Target: a shear modulus of 128.84 GPa, within 4.00 GPa. The candidates are 12 crystals that contain iridium. Their shear modulus is calculated one by one with LDA in GPAW 26.7.0. Earlier calculations supply the volume per atom. The table gives it for every candidate.

<table>
<tr><th>candidate</th><th>volume per atom (Å³)</th></tr>
<tr><td>Al2CuIr (P4/mmm)</td><td>12.91</td></tr>
<tr><td>CuIr (P4/mmm)</td><td>12.58</td></tr>
<tr><td>VIr (P4/mmm)</td><td>13.16</td></tr>
<tr><td>NbRhIr2 (P4/mmm)</td><td>14.19</td></tr>
<tr><td>Y3AgIr2 (P-3m1)</td><td>19.71</td></tr>
<tr><td>TiIrSb (half-Heusler)</td><td>18.50</td></tr>
<tr><td>Hg2Ir (P4/mmm)</td><td>20.45</td></tr>
<tr><td>HfIr (P4/mmm)</td><td>16.55</td></tr>
<tr><td>NbIr (P4/mmm)</td><td>15.20</td></tr>
<tr><td>Sc3Ag2Ir (P-3m1)</td><td>17.52</td></tr>
<tr><td>Al2CoIr (P4/mmm)</td><td>12.09</td></tr>
<tr><td>TaMnAlIr (F-43m)</td><td>13.57</td></tr>
</table>

The candidates are crystals that contain iridium. For such crystals that contain iridium, earlier results link a larger volume per atom with a lower shear modulus in most cases. The choice relies on this link. Sc3Ag2Ir is calculated first. Its shear modulus is 39.15 GPa. That is too low. The next candidate has a smaller volume per atom. It is Al2CoIr, with a volume per atom of 12.09 Å³. It gives 127.46 GPa. That is the crystal looked for. No further candidates are needed.